Out of 13 crystals that contain arsenic, the goal is one with a Young's modulus of 61.33 GPa, within 6.00 GPa. Candidates are calculated one after another with GFN1-xTB in tblite 0.8.0.

For each candidate, the volume per atom is known from earlier work. The table lists them.

| candidate | structure | volume per atom (Å³) |
|---|---|---|
| AlGa6As5N2 | Cm | 19.992 |
| Ga4SbAsP2 | P-42m | 24.347 |
| B3As2N | Cmc2_1 | 10.360 |
| Al2AsP | Pmn2_1 | 21.455 |
| Al4GaInAs6 | C222 | 22.627 |
| Al6GaBAs8 | P3m1 | 20.855 |
| Al2Ga5SbAs6 | R3m | 24.018 |
| B3AsN2 | Cm | 10.277 |
| Al4Ga3As7 | R3m | 22.639 |
| Ga7SbAs5P | R3m | 24.505 |
| AlGa5As4P2 | Pmm2 | 23.085 |
| Al2Ga6As7P | P3m1 | 23.221 |
| AlGaAsP | Pm | 22.205 |

What helps in picking candidates is that, for crystals that contain arsenic, earlier results mostly pair a larger volume per atom with a lower Young's modulus.

Starting with B3AsN2, the result is 213.76 GPa.

Too high. A larger volume per atom should help, so AlGa6As5N2 is next, with a volume per atom of 19.992 Å³, and it gives 84.22 GPa.

Fitting a straight line to the last two results gives a volume per atom of about 21.709 Å³. The remaining candidate closest to that is Al2AsP (21.455 Å³), and it comes out at 86.26 GPa.

The result for Al2AsP moved away from the target. The volume per atom is a guide here, not the whole story. We are above the target, so I chose Al4Ga3As7, which has a larger volume per atom (22.639 Å³). The calculation gives 74.86 GPa.

Drawing a straight line through the last two points, the target sits near a volume per atom of 24.044 Å³. The closest remaining crystal is Al2Ga5SbAs6, at 24.018 Å³, which gives 55.71 GPa.

So this crystal is the one, found after five runs.